Finding the pressure that gives ZrHf2SiO8 (Cm) the wanted mean nearest-neighbour distance

The question is at which pressure the mean nearest-neighbour distance of ZrHf2SiO8 (Cm) reaches 1.8922 Å, within 0.0010 Å. We answer it with PBE calculations in SIESTA. The set of possible runs is limited to 0, 2.5, 5, 7.5 and 10 GPa.

So first we try 0 GPa. That gives 1.9030 Å.
The value so far is too high. We know that pressure usually brings the atoms closer together, so the next setting should lie on the side that corrects this. That points to 2.5 GPa, which gives 1.8984 Å.
Using a straight line through the two latest runs, we'd expect the target at about 5.9 GPa. We run the nearest setting, 5 GPa, and get 1.8925 Å.
That meets the target: at 5 GPa we get 1.8925 Å, after three runs in total.